We sought the biaxial strain in the (001) plane at which the volume per atom of Zr2TiPb3O9 (Amm2) reached 13.97 Å³ to within 0.01 Å³, using SevenNet-l3i5+D3(BJ) calculations in SevenNet 0.13.0. The search was limited to the settings for which runs were possible, namely -1.5, -1, -0.5 and 0 %.

We started at 0 %, which gave 14.12 Å³. Because stretching a crystal usually gives it more volume, and the value so far was too high, we moved to -1 %. It gave 13.97 Å³. This was within the tolerance, and the search ended after two runs.